**Locating a wanted transverse speed of sound among crystals of space group R-3m**

Among 10 crystals of space group R-3m, one with a transverse speed of sound of 4.0 km/s within 0.1 km/s is the goal. We compute the transverse speed of sound candidate by candidate with MACE-MPA-0 in MACE. The following table reports the mean nearest-neighbour distance of each candidate as known from earlier calculations.

```
candidate   mean nearest-neighbour distance (Å)
Mn2Fe5                                    2.456
Nb2NiIrSi2                                2.487
Zr2V3N5                                   2.137
Al4NiRu                                   2.485
CsBiO2                                    2.630
SrPbSe2                                   3.136
Zr6NbN7                                   2.288
Sc2Ni3S2                                  2.340
Sc5Ga2N7                                  2.208
Mg6ZnSe7                                  2.732
```

For crystals of space group R-3m, earlier results link a larger mean nearest-neighbour distance to a lower transverse speed of sound in most cases, and the search relies on this link.

First in line is Sc2Ni3S2, with a calculated transverse speed of sound of 2.9 km/s. To raise the result, the next candidate is Sc5Ga2N7, whose mean nearest-neighbour distance of 2.208 Å is smaller. It gives 4.9 km/s. The linear estimate from the two latest results points to a mean nearest-neighbour distance near 2.267 Å. The closest remaining candidate is Zr6NbN7, at 2.288 Å, which yields 4.0 km/s. The search therefore ends with this crystal, after three runs.